Calculations with PBEsol in the unnamed code are used to find the thickness of a film with (11-20) faces at which TaNbN2 (P-6m2) has a density of states near the Fermi level of 0.367 states/eV per atom. A deviation of up to 0.020 states/eV per atom is accepted. The search is limited to the settings 4.4, 5.9, 7.4 and 8.9 Å, since runs are possible there and nowhere else.

The first run, at 7.4 Å, gives 0.476 states/eV per atom. The value is too high. With only one run the direction is unknown, so the next run is at 5.9 Å. It gives 0.626 states/eV per atom. The direction was wrong. Going to the other side, at 8.9 Å, the calculation gives 0.374 states/eV per atom. That lies within the tolerance around the target of 0.367 states/eV per atom. The search stops here.